The question is which biaxial strain in the (10-10) plane brings the density of SiO2 (P6_322) to 2.03 g/cm³, within 0.01 g/cm³. Each run uses SevenNet-0+D3(BJ) in SevenNet 0.13.0. Runs can be made at -1.2, 0, +1.2 and +2.4 % and at no other settings.

The first run, at 0 %, gives 2.12 g/cm³. So far the result is too high, and stretching a crystal usually lowers its density. The search therefore moves to +2.4 %: 2.03 g/cm³. That meets the target of 2.03 g/cm³ within tolerance. The search stops here, after two runs.